At which biaxial strain in the (001) plane does the in-plane stress of VPt2Si3 (Pmc2_1) come to -7.5 GPa? The tolerance is 1.0 GPa. To answer this, I ran PBEsol calculations in SIESTA. Runs are possible only at the following settings: -2.4, -1.2, +1.2 and +2.4 %.

The first calculation is at +1.2 %. The result is 4.1 GPa. So far the result is too high. Since more stretching needs more tensile stress, the next setting should be -1.2 %. The run with -1.2 % gives -4.5 GPa.

A straight line through the last two runs reaches the target at about -2.0 %. The nearest available setting is -2.4 %. It gives -9.4 GPa. Between -2.4 % and -1.2 % there is no further setting. The target of -7.5 GPa lies between their two results. Still, both are outside the tolerance. Of the two, -2.4 % comes closest with -9.4 GPa. A linear estimate gives about -1.9 % for the target.